Screening crystals of space group Fddd that contain oxygen for a target volume per atom

Question: which of 15 crystals of space group Fddd that contain oxygen reaches a volume per atom of 10.12 Å³, to within 0.30 Å³? Candidates are run one after another with PBE+U in VASP 6.6.1. Here is the mean atomic mass of every candidate, known beforehand:

```
candidate,mean atomic mass (u)
Mn2CdO4,40.9
ZnNi2P2O8,28.7
Mn2CO4,26.6
Mn2HgO4,53.5
Cr2Ag4O5,56.0
FeHgO2,72.1
Na3Mn2BiO6,40.3
K2NaMn2O4,30.6
V2HgPt2O8,63.1
Na2CrO3,24.3
Na3Sr2VO6,32.6
K3Ca2VO6,28.7
Li4Mn2O5,19.8
Cs3Mn2O4,63.6
MnCr2As2O10,31.3
```

In earlier results for crystals of space group Fddd that contain oxygen, the ones with a higher mean atomic mass have mostly had a larger volume per atom too. We use this to pick the next candidate.

A first calculation for Na3Sr2VO6 gives a volume per atom of 14.04 Å³. Since that is too high, we pick Li4Mn2O5, whose mean atomic mass is lower at 19.8 u. Its result is 10.05 Å³. This crystal is the one we were after, and the search ends.